Aim: among 12 sheets that contain chlorine, find one with an ionisation energy of 8.05 eV (tolerance 0.10 eV). Each candidate is calculated in turn with LDA, using VASP 6.6.1. Before these runs the structures were relaxed with a different method, PBE+D3(BJ). The candidates and their band gaps, known from earlier runs:

```
candidate          form  band gap (eV)
AlAgCl4    single layer            3.0
In2NCl         2 layers            1.0
CuTe2Cl    single layer            0.9
CdBiClO2   single layer            3.1
NaBiCl4        2 layers            2.6
Ga2Te2ICl      4 layers            1.4
MgCdCl4        5 layers            3.7
Bi2PICl2       2 layers            1.0
BiClO          2 layers            2.5
Re3Se4Cl       2 layers            1.0
CdCl2          4 layers            3.3
LuYCl6         4 layers            4.6
```

Within sheets that contain chlorine, earlier results suggest that a larger band gap mostly means a higher ionisation energy. Candidates picked with that in mind.

The first crystal calculated is In2NCl, giving 6.07 eV. The value is too low, so the next pick has a larger band gap. CdCl2, with 3.3 eV, gives 8.11 eV. This crystal meets the target of 8.05 eV. Search ended after two runs.